Which pressure gives FePdAs2Se2 (P2_1) a lattice parameter b of 5.7242 Å? The tolerance is 0.0060 Å. Runs with PBEsol in GPAW settle this. Each run must use one of the settings 0, 2.5, 5, 7.5 and 10 GPa.

A first calculation at 7.5 GPa yields 5.7513 Å.

The result up to now is too high. The relevant fact is that pressure usually shortens the lattice parameters. This points toward 10 GPa. At 10 GPa the value is 5.7243 Å. The tolerance is met. The search is complete after two runs.